Among 12 crystals of the NiAs type, one with a maximum zone-centre phonon frequency without LO shift of 285.81 cm⁻¹, within 20.00 cm⁻¹, was to be found. Candidates were calculated one at a time with PBEsol in Quantum ESPRESSO. Listed below is the mean nearest-neighbour distance of each candidate, taken from earlier calculations.

```
candidate  mean nearest-neighbour distance (Å)
NiSb                                     2.566
CoSb                                     2.555
WN                                       2.175
RuSi                                     2.411
CoAs                                     2.379
NiTe                                     2.618
BeS                                      2.293
MgS                                      2.595
CoTe                                     2.590
AgAs                                     2.710
PdTe                                     2.792
BeSe                                     2.435
```

Among crystals of the NiAs type, earlier results indicate that the maximum zone-centre phonon frequency without LO shift is mostly lower where the mean nearest-neighbour distance is larger. This served as a guide in the search. For CoAs, the first candidate, the maximum zone-centre phonon frequency without LO shift came out as 330.51 cm⁻¹. To bring the result down, BeSe was taken next, as its mean nearest-neighbour distance of 2.435 Å is larger. It gave 514.89 cm⁻¹. Against the rule of thumb, BeSe took the result further from the target. Evidently the mean nearest-neighbour distance is not the only thing that matters, and the search went on. To bring the result down, AgAs was taken next, as its mean nearest-neighbour distance of 2.710 Å is larger. It gave 199.85 cm⁻¹. By a linear estimate through the last two results, the target lies at a mean nearest-neighbour distance of about 2.635 Å. Among the remaining candidates, NiTe is closest, at 2.618 Å, and gave 214.87 cm⁻¹. Too low a result was obtained, and the next candidate, CoSb, was picked for its smaller mean nearest-neighbour distance of 2.555 Å. Its result is 276.59 cm⁻¹. This lies within the tolerance, and the search was stopped after five runs, with this crystal as the result.